**Adjustment of biaxial strain in the (100) plane to set the maximum zone-centre phonon frequency without LO shift of Ge3Sn (P-4m2)**

At which biaxial strain in the (100) plane does the maximum zone-centre phonon frequency without LO shift of Ge3Sn (P-4m2) come to 243.31 cm⁻¹, within 0.70 cm⁻¹? Runs with PBE in the unnamed code were made to find out. Runs were possible only at the following settings: -1, 0, +1 and +2 %.

The run at +1 % came first and gave 237.85 cm⁻¹.

Too low so far. One run alone could not show the direction, and a second was made at 0 %, with 243.30 cm⁻¹. That met the target of 243.31 cm⁻¹ within the tolerance, so the search stopped.